For Sn2S3O12 (R-3), the biaxial strain in the (0001) plane yielding a band gap of 2.772 eV to within 0.010 eV is sought. rev-vdW-DF2 calculations with Quantum ESPRESSO are used for this purpose. The search was confined to the discrete settings -3, -2, -1 and 0 %.

A value of 2.728 eV results from the initial calculation at 0 %.

The value from the first run at an extreme setting was found to be too low, which left settings on one side only. −1 % was taken next and gave 2.778 eV.

The target of 2.772 eV is thus met within the tolerance, and no further runs were required.